The question is at which biaxial strain in the (100) plane the volume per atom of ScTaO4 (P2_1) reaches 11.21 Å³, within 0.03 Å³. I answer it with PBEsol calculations in VASP 6.6.1. My runs are limited to 0, +1.5, +3 and +4.5 %.

At 0 % the result is 10.81 Å³. It is known that stretching a crystal usually gives it more volume. The value I have is too low, so I stepped to +3 % on the appropriate side and obtained 11.22 Å³. That is within tolerance, so I stopped there.